The task is to find, among 10 films that contain silicon, a crystal with an ionisation energy of 4.75 eV, within 0.09 eV. Each candidate is calculated in turn with RPBE in SIESTA. Structural relaxation was done in a separate step with PBEsol, ahead of these calculations.

Earlier calculations give the band gap of each candidate, listed below.

\begin{tabular}{lrrr}
\hline
candidate & crystal structure & film & band gap (eV) \\
\hline
Sr2Si(010) & Pnma & 10.2 Å & 0.5 \\
Al4SiO8(001) & C2/m & 7.4 Å & 2.5 \\
SiO2(100) & P2\_1 & 4.4 Å & 5.8 \\
SiC(10-10) & P6\_3mc & 10.7 Å, H-capped & 2.6 \\
Si3N4(0001) & P6\_3/m & 7.3 Å & 1.8 \\
ZnSiN2(11-20) & R-3m & 7.1 Å & 0.4 \\
Si2GeC(010) & Cm & 6.8 Å & 0.3 \\
Si3Ge2(100) & C2/m & 9.8 Å, H-capped & 1.1 \\
Si3Sn(11-20) & R3m & 6.1 Å, H-capped & 1.6 \\
Si2Ge3Sn(100) & I-4m2 & 8.1 Å, H-capped & 1.0 \\
\hline
\end{tabular}

For films that contain silicon, earlier results suggest a simple guide: a larger band gap usually comes with a higher ionisation energy. Our first calculation is for SiO2(100), and it gives an ionisation energy of 8.29 eV. Too high. We move to Al4SiO8(001), whose band gap is smaller at 2.5 eV, and get 6.44 eV. We need to come down, so we try a smaller band gap: Si3Ge2(100) at 1.1 eV, which gives 4.48 eV. Too low. We move to Si3Sn(11-20), whose band gap is larger at 1.6 eV, and get 4.73 eV. That matches the target of 4.75 eV, so this is the crystal we were looking for, found after four runs.